One at a time, candidates from 11 crystals that contain silver are calculated with PBEsol in VASP 6.6.1, until one shows a Grüneisen parameter of 2.203 within 0.050.

Earlier calculations provide the formation energy for all candidates, shown in the table.

\begin{tabular}{lrr}
\hline
candidate & structure & formation energy (eV/atom) \\
\hline
AgIr3 & Cu3Au type & 0.477 \\
GaAgO2 & P6\_3/mmc & -1.328 \\
ScGaAg2 & Heusler & -0.337 \\
Mg4Ag3PdSb4 & P-43m & -0.365 \\
LiIn2AgTe4 & I-4 & -0.399 \\
MgAgAs & half-Heusler & -0.232 \\
AlAg & NiAs type & -0.076 \\
LiAlAg2 & Heusler & -0.267 \\
Mg4TlAg3 & Im-3m & -0.179 \\
Li2InAg & F-43m & -0.310 \\
LiAg & CsCl type & -0.186 \\
\hline
\end{tabular}

Among crystals that contain silver, a higher formation energy has mostly gone with a larger Grüneisen parameter in earlier results, and the search uses this as a guide.

1. The first candidate is Mg4Ag3PdSb4, with a Grüneisen parameter of 1.799.
2. That is too low, so a crystal with a higher formation energy comes next: AlAg, whose formation energy is -0.076 eV/atom. It gives 2.317.
3. A linear estimate places the target at a formation energy of about -0.140 eV/atom. The nearest candidate still available is Mg4TlAg3, with -0.179 eV/atom, and its result is 2.193.

This is the crystal the search was looking for, found after three runs.